We look for the biaxial strain in the (110) plane that gives SrF2 (fluorite) a band gap of 6.72 eV, to within 0.01 eV. Each run is a PBEsol calculation in VASP. For this search, the available settings are -1.6, -0.8, 0, +0.8 and +1.6 %. Values in between cannot be calculated.

At −0.8 %, the first run gives 6.86 eV. That is too high. One run does not show which way to go. So a second run follows at −1.6 %. It gives 6.88 eV. The change went the wrong way. So the next run is at 0 %. The result is 6.84 eV. That step went the right way, but not far enough. So +0.8 %, further on, comes next. It gives 6.78 eV. By a straight line through the last two points, the target lies at about +1.60 %. The run at +1.6 %, the nearest setting, gives 6.72 eV. It meets the tolerance. In total the search took five runs.